Search over strain along [010] under uniaxial stress for WMo2 (Fmmm). Goal: density = 13.16 g/cm³ within 0.01 g/cm³. Runs: MACE-MPA-0, MACE 0.3.16. Runs are available only at -2, -1, 0, +1 and +2 %.

Run 1, at -1 %: 13.20 g/cm³. 0 % was chosen next because stretching a crystal usually lowers its density and the value so far is too high. It gives 13.16 g/cm³. The result is close enough to 13.16 g/cm³. Search ends.